Calculations with PBE, run in VASP 6.6.1, were set up to find the strain along [010] under uniaxial stress at which the Fermi velocity of Co2IrRu (C2/m) reached 3.33 ×10⁵ m/s, give or take 0.01 ×10⁵ m/s. Only a fixed set of settings was available for the simulations: -1.6, -0.8, 0, +0.8 and +1.6 %.

The search began at -1.6 %, which gave 3.35 ×10⁵ m/s. Since the first run, at one end of the settings, had landed too high, the remaining candidates all lay on one side of it. The calculation at 0 % followed and returned 3.31 ×10⁵ m/s. Fitting a straight line to the last two runs gave an estimate of about -0.80 %. The closest available setting was -0.8 %, and it yielded 3.33 ×10⁵ m/s. That settled it. The result lay within the tolerance, and three runs had been enough.